For Ta2O5 (Cmmm), the question is which strain along [100] under uniaxial stress gives a volume per atom of 13.86 Å³ within 0.01 Å³. It is answered with PBEsol calculations, run in VASP 6.6.1. For this question the available settings are -0.8, 0, +0.8 and +1.6 %. No other values can be computed.

A first run is made at -0.8 %. It gives 13.77 Å³.

Here the value is too low, and stretching a crystal usually gives it more volume. This points to +0.8 % as the next setting, which yields 13.86 Å³. At +0.8 %, the value of 13.86 Å³ meets the target of 13.86 Å³, after two runs.